## Finding the biaxial strain in the (100) plane that gives Al2In2Sb3As (Pmm2) a chosen maximum zone-centre phonon frequency without LO shift

We look for the biaxial strain in the (100) plane at which the maximum zone-centre phonon frequency without LO shift of Al2In2Sb3As (Pmm2) reaches 326.62 cm⁻¹ within 0.50 cm⁻¹, and answer this with PBEsol calculations in VASP. The available settings are -1.6, -0.8, 0, +0.8 and +1.6 %, and no others.

At 0 %, the first run yields 322.48 cm⁻¹. To find the direction from a value that is too low, we add a run at −1.6 %, which yields 326.60 cm⁻¹. This lies within the tolerance of the target, so the search ends.